The question is which of 11 crystals of space group P-3m1 has a bulk modulus of 247.6 GPa, within 6.0 GPa. The bulk modulus is calculated with PET-MAD-S 1.6 in UPET, one candidate at a time.

From earlier calculations we already know the mean nearest-neighbour distance of each candidate:

```
candidate   mean nearest-neighbour distance (Å)
Ta5NbC6                                    2.23
AlGaRh2                                    2.58
TiAl5                                      2.79
Lu2ScAl9                                   2.91
CdPb2S3                                    2.89
BaSrMg4P4                                  2.73
BaSrMg4As4                                 2.81
KAgBr2                                     3.01
BaSrMg4Sb4                                 3.00
SrCaCu2P2                                  2.59
La3CdHg2                                   3.33
```

Earlier results for crystals of space group P-3m1 show that those with a larger mean nearest-neighbour distance mostly have a lower bulk modulus. That is a useful guide when choosing the next candidate.

The calculation for BaSrMg4Sb4, the first candidate, gives 37.5 GPa. That is too low, so the next candidate should have a smaller mean nearest-neighbour distance: Ta5NbC6, with 2.23 Å. It gives 248.7 GPa. So this crystal is the one, found after two runs.